The aim is to find the biaxial strain in the plane normal to [001] at which TiO2 (anatase) has a minimum direct gap of 2.77 eV, to within 0.02 eV. Each run uses PBEsol in the unnamed plane-wave code. Runs can be performed at -4.24, -3.66, 0 and +0.75 % and at no other settings.

At 0 %, the starting point, the result is 2.44 eV. The result lies below the target. To learn which way to move, a second run is made at -4.24 %. It gives 2.84 eV. The last two runs, joined by a straight line, meet the target near -3.50 %. Of the available settings, -3.66 % is closest. It gives 2.78 eV. This meets the tolerance. The search is complete.